The task was to determine the pressure that brings the maximum zone-centre phonon frequency without LO shift of CuPt (P4/mmm) to 238 cm⁻¹ within 2 cm⁻¹. I used PET-OMat-S in UPET for this. The calculations can only be carried out at 0, 3, 6, 9 and 12 GPa, so the answer is limited to these settings.

At 0 GPa, the first calculation gave 220 cm⁻¹. 3 GPa was tried next, because the first run, made at the end of the range of settings, gave a value that was too low and left candidates on one side only. It gave 229 cm⁻¹. Drawing a straight line through the last two results, one arrives at about 6.0 GPa. The closest setting available is 6 GPa, and it gave 238 cm⁻¹. With this result the target is met within the tolerance, after three runs.